**Screening of crystals of space group Fm-3m for band gap**

The aim is to find, among 13 crystals of space group Fm-3m, one with a band gap of 3.25 eV to within 0.20 eV. Candidates are calculated one after another using vdW-DF-C09 in SIESTA 5.4.2. Values of the mean nearest-neighbour distance, taken from earlier calculations, are shown for every candidate in the table.

| candidate | mean nearest-neighbour distance (Å) |
|---|---|
| CaSnF6 | 2.024 |
| CsKMg2F6 | 2.227 |
| Ba2TaRuO6 | 2.170 |
| Ba2TaAlO6 | 2.147 |
| CaPbF6 | 2.111 |
| Sr2TiSnO6 | 2.129 |
| ScTaPb2O6 | 2.170 |
| Ba2ZrTiO6 | 2.175 |
| Ba2TiSnO6 | 2.164 |
| Cs2AgBiCl6 | 2.884 |
| Cs2MnTlCl6 | 2.685 |
| InPd7 | 2.778 |
| Cs2MnTlF6 | 2.257 |

Previous results show a trend within crystals of space group Fm-3m: a larger mean nearest-neighbour distance mostly goes with a smaller band gap. The search uses this to choose.

For the first candidate, ScTaPb2O6, the band gap comes out as 2.54 eV. This is too low, so a crystal with a smaller mean nearest-neighbour distance comes next: CaSnF6, whose mean nearest-neighbour distance is 2.024 Å. It gives 5.16 eV. Joining the last two results by a straight line gives a mean nearest-neighbour distance of roughly 2.130 Å for the target. With a mean nearest-neighbour distance of 2.129 Å, Sr2TiSnO6 is the closest of those left, and its result is 3.10 eV. In total three runs were needed to find the crystal that was looked for.